### Screening of crystals that contain silicon for a chosen density

Which of 11 crystals that contain silicon comes to a density of 4.064 g/cm³, within 0.200 g/cm³? Calculations with PBEsol in VASP, made one candidate at a time, answer this. Below, each candidate is listed with its mean atomic mass, which is already known.

| candidate | mean atomic mass (u) |
|---|---|
| HfSiGe2O8 (P3) | 40.0 |
| W2MoSi6 (C2/m) | 70.2 |
| Al2InSi3C3N3 (P31m) | 27.6 |
| WSi2O6 (C222) | 37.3 |
| ScAlSiO (R-3m) | 29.0 |
| Si5Ge (P-3m1) | 35.5 |
| Si3Sn3N8 (C2) | 39.5 |
| CoSi (C2/m) | 43.5 |
| Ta3Co3SiGe2 (P-62m) | 99.2 |
| Mg3Ni4Si3 (Pm) | 39.2 |
| LuTaSi2O8 (I-4m2) | 45.0 |

Among crystals that contain silicon, a higher mean atomic mass has mostly gone with a higher density in earlier results. This guided the choice of candidates. A first calculation for Si3Sn3N8 gave 5.426 g/cm³. With the result too high, a lower mean atomic mass was called for, and ScAlSiO (29.0 u) came next, giving 3.063 g/cm³. I estimated the required mean atomic mass at about 33.4 u with a straight line through the last two points. Si5Ge, at 35.5 u, was the closest match left and gave 2.887 g/cm³. The result for Si5Ge moved away from the target, against the rule of thumb, so the mean atomic mass is not all that counts. As the result was below the target, the next candidate needed a higher mean atomic mass. Mg3Ni4Si3, with 39.2 u, gave 4.653 g/cm³. To bring the value down, I chose WSi2O6, whose mean atomic mass is lower at 37.3 u. Its result was 4.063 g/cm³. With this result inside the tolerance, this crystal is the one sought, found after five runs.